This search covers 12 films that contain phosphorus. The target is an ionisation energy of 5.343 eV, within 0.060 eV, calculated with PBE in Quantum ESPRESSO 7.5 for one candidate at a time. The band gap of every candidate is known from previous calculations and is tabulated as follows.

| candidate | crystal structure | film | band gap (eV) |
|---|---|---|---|
| AlGaSbP(11-20) | P3m1 | 8.3 Å | 1.2 |
| Al2In3As2P3(11-20) | R3m | 4.1 Å | 1.9 |
| Al3AsP2(100) | Pmn2_1 | 3.9 Å | 2.2 |
| In3AsP2(11-20) | P3m1 | 8.5 Å | 1.1 |
| Li3PSe2S2(110) | Fmm2 | 14.4 Å | 2.1 |
| AlIn4P5(100) | I-4 | 9.3 Å | 1.1 |
| Al2InSbP2(010) | – | 12 Å, Sb at the surface | 0.3 |
| Al2PN(100) | P-4m2 | 12.4 Å | 0.7 |
| In5As2P3(11-20) | R3m | 4.3 Å | 1.7 |
| In3Sb2P(11-20) | P3m1 | 4.5 Å | 1.3 |
| In5As4P(11-20) | R3m | 4.3 Å | 1.6 |
| Ca2PI(11-20) | R-3m | 17.2 Å | 1.5 |

Previous calculations on films that contain phosphorus show a tendency for the ionisation energy to be higher when the band gap is larger, and this informs the selection. Starting with In3Sb2P(11-20), the result is 5.001 eV. The result falls short of the target, so the search turns to a larger band gap. With In5As4P(11-20), whose band gap is 1.6 eV, the value is 5.155 eV. The value lies below the target. The next candidate has a larger band gap: In5As2P3(11-20), at 1.7 eV, which gives 5.270 eV. As the value is below the target, Al2In3As2P3(11-20) is tried next, having a larger band gap (1.9 eV). It yields 5.521 eV. Status: no match. Wanted band gap: between 1.7 eV and 1.9 eV, as inferred from the results so far and the search rule. Untried candidates in that range: none. Closest result: In5As2P3(11-20), 5.270 eV.